This section shows how the pressure needed for a volume per atom of 12.7 Å³ in MnZnAlCu (P4mm) can be found by calculation. We accept a deviation of 0.1 Å³ and use PBE in SIESTA. The available settings are limited to 0, 4, 8 and 12 GPa, and the answer must be sought among these.

A first calculation is made at 0 GPa. The result is 13.1 Å³. The current value is too high. From physics we expect the following: pressure lowers the volume per atom. Following this, we continue with 4 GPa and obtain 12.7 Å³. This is within the tolerance of the target, so the search ends here after two runs.